# Target elastic constant C13 among crystals that contain silver

Candidates are taken from 10 crystals that contain silver and calculated one by one with MACE 0.3.16 at the MACE-MPA-0+D3(BJ) level, until one has an elastic constant C13 within 2.0 GPa of 75.3 GPa. Values of the mean nearest-neighbour distance, known from earlier calculations, are:

| candidate | structure | mean nearest-neighbour distance (Å) |
|---|---|---|
| InAgPt3O8 | R3m | 2.07 |
| TaAgN2 | R-3m | 2.10 |
| ScAlAg2O4 | P-6m2 | 2.05 |
| NbAg3Te3Se | R3m | 2.62 |
| InAgO2 | R-3m | 2.14 |
| TaNbAg2O6 | R-3 | 2.08 |
| Ca3Ag3As2P | P-62m | 2.79 |
| InAgSe2 | P-4m2 | 2.63 |
| LiTaNbAgO6 | R3 | 1.99 |
| Cu3AgO2 | R-3m | 1.89 |

In earlier results for crystals that contain silver, mean nearest-neighbour distance and elastic constant C13 mostly move in opposite directions: a larger mean nearest-neighbour distance means a lower elastic constant C13. This informs which candidate is tried. The first candidate is TaNbAg2O6. Its elastic constant C13 is 136.3 GPa. Above target. A candidate with a larger mean nearest-neighbour distance is taken: NbAg3Te3Se, mean nearest-neighbour distance = 2.62 Å, giving 18.8 GPa. The value is too low. TaAgN2, whose mean nearest-neighbour distance is smaller at 2.10 Å, is calculated next and gives 93.0 GPa. Linear estimate from the last two results: mean nearest-neighbour distance ≈ 2.22 Å. Nearest remaining candidate: InAgO2 (2.14 Å), result 74.3 GPa. Search complete: this crystal meets 75.3 GPa.